**Which of the crystals of space group P4/mmm reaches a target formation energy**

The aim is to find, among 12 crystals of space group P4/mmm, a crystal with a formation energy of -0.7874 eV/atom within 0.1000 eV/atom. Candidates are calculated one after another with PBEsol in VASP 6.6.1. Already available for all candidates is the mean atomic mass, shown in the table.

```
candidate    mean atomic mass (u)
TiNbO4                         34
LuGa2Pt                       127
KYHf2O6                        58
La2NbZnO6                      53
Ti3In                          65
Ti2MnPbO6                      45
GaInP2                         62
Al3NiAg2                       59
Fe2CoRh                        68
Hf2SnPb3O9                     83
Y2GaInN4                       52
Ge2Sn2TeSe3                    93
```

Earlier results indicate that, for crystals of space group P4/mmm, the formation energy is mostly higher where the mean atomic mass is higher. The choice of candidates follows this pattern.

The search begins with La2NbZnO6. Its formation energy is -2.7713 eV/atom. Since the value is too low, we turn to Hf2SnPb3O9, with a higher mean atomic mass of 83 u. The result is -2.2464 eV/atom. Too low. A higher mean atomic mass should help, so LuGa2Pt (127 u) comes next and yields -0.7263 eV/atom. This crystal meets the target within the tolerance, which ends the search after three runs.